Here, PBE calculations in VASP 6.6.1 locate the pressure that gives NiSi2 (fluorite) a volume per atom of 13.23 Å³ to within 0.07 Å³. Runs are possible at 0, 4, 8, 12 and 16 GPa only.

Starting at 0 GPa, the calculation gives 13.44 Å³. So far the result is too high, and pressure lowers the volume per atom. The next run therefore uses 4 GPa and yields 13.10 Å³. Between the neighbouring settings 0 GPa and 4 GPa the result passes 13.23 Å³, yet neither setting reaches the tolerance. The search reports 4 GPa as the closest, with 13.10 Å³, and estimates from a straight line that the target lies at about 2.5 GPa.